The aim here is to find the strain along [100] under uniaxial stress at which GeO2 (rutile) has a volume per atom of 9.70 Å³, give or take 0.01 Å³. Each run uses PBE in Quantum ESPRESSO 7.5. For this, the options are -1.6, -0.8, 0, +0.8 and +1.6 %, with nothing outside that list.

The first run, at −0.8 %, gives 9.73 Å³. So far the result is too high, and stretching a crystal usually gives it more volume. That points to −1.6 %, and the run there gives 9.70 Å³. This result is within tolerance, and the search is done.